**Minimum direct gap of PbTe (rock salt) as a function of strain along [001] under uniaxial stress**

We sought the strain along [001] under uniaxial stress at which the minimum direct gap of PbTe (rock salt) reaches 0.653 eV within 0.001 eV, using PBEsol calculations in FLEUR. Calculations are available only at the following settings: -2.4, -1.2, 0, +1.2 and +2.4 %.

The first run, at 0 %, gives 0.634 eV.

This is too low, and since the direction of change is not yet known, a second run was made at −1.2 %. It gives 0.600 eV.

Drawing a straight line through the two most recent runs gives an estimate of about +0.7 %. The nearest setting available is +1.2 %, which yields 0.650 eV.

The direction was correct but the step too small, and a further run at +2.4 % yields 0.652 eV.

This lies within the tolerance of the target value, and the search therefore stops here.